**Band gap of BaYSe2F (P4/mmm) and the biaxial strain in the (001) plane required for a given value**

The task is to find the biaxial strain in the (001) plane at which BaYSe2F (P4/mmm) has a band gap of 1.39 eV, to within 0.01 eV. The answer is sought through rev-vdW-DF2 calculations in CP2K 2026.2. The available runs are limited to the settings -3, -2, -1 and 0 %.

Starting at 0 %, one obtains 1.46 eV. At the extreme setting used first, the value was too high. This leaves only the settings on one side to be tried. The run at -1 % gives 1.43 eV. Linear estimation from the last two runs suggests -2.3 %. Taking the nearest available setting, -2 %, one obtains 1.38 eV. This falls within the tolerance of the target, so the search ends.

The runs described above are listed below in the order in which they were carried out.

```
strain (%)	band gap (eV)
0	1.46
-1	1.43
-2	1.38
```